At which biaxial strain in the (0001) plane does the minimum direct gap of Si3Ge (R3m) come to 1.289 eV, within 0.040 eV? This was answered with PBE+SOC calculations in VASP. Structure relaxation had been done earlier with PBE. Runs were possible only at -3, -1.5, 0, +1.5 and +3 %.

Run 1 was made at 0 % and gave 0.991 eV. One run below the target left the direction open, so the next was made at -1.5 %. It gave 1.185 eV. A linear estimate from the last two runs put the target near -2.3 %. The run at -3 %, the closest setting available, gave 1.290 eV. The result fell inside the tolerance, so no further runs were made. The search took three runs.